Finding the thickness of a film with (010) faces that gives WSiGe (Cmcm) a chosen surface energy

The aim is to find the thickness of a film with (010) faces at which WSiGe (Cmcm) has a surface energy of 1.827 J/m², within 0.010 J/m². The runs use PBE in Quantum ESPRESSO. The possible settings are 4, 8.1, 12.1 and 16.1 Å. Values between them were not calculated.

A first calculation at 4 Å yields 1.522 J/m². A result that is too low at an extreme setting leaves settings on one side only. The search therefore continued with 8.1 Å. This run gave 1.778 J/m². The target is still further on. The next run is made at 16.1 Å. It gives 1.826 J/m². The result lies within the tolerance. No further runs were needed.